**Finding the strain along [1-100] under uniaxial stress that gives NiCu (R-3m) a wanted density**

For NiCu (R-3m) I look for the strain along [1-100] under uniaxial stress that brings the density to 9.422 g/cm³ within 0.004 g/cm³. The runs are PET-MAD-S 1.6 calculations done in UPET 0.3.1. For this question I am restricted to runs at -2.4, -1.6, -0.8 and 0 %.

Beginning with 0 %, I get 9.394 g/cm³.

I next try -1.6 %, because the current value is too low and stretching a crystal usually lowers its density. The run gives 9.450 g/cm³.

A linear estimate from the last two runs puts the target near -0.80 %. I run at -0.8 %, the closest available setting, and get 9.422 g/cm³.

This result lies close enough to 9.422 g/cm³, and the search ends after three runs.